This section determines the biaxial strain in the (0001) plane at which Si (R-3) attains a mean nearest-neighbour distance of 2.368 Å, within 0.002 Å, using PBE calculations carried out in VASP. Calculations are available at -2, -1, 0, +1 and +2 % and at no other settings.

We begin at -1 %, where the calculation yields 2.360 Å. It is known that stretching a crystal usually moves its atoms apart. Given a value that is too low, the search turns to +1 %, where the result is 2.374 Å.

Drawing a straight line through the two latest points, one expects the target at roughly +0.1 %. At 0 %, the nearest setting available, the calculation gives 2.367 Å. That is close enough to the target of 2.368 Å, so no further run is needed.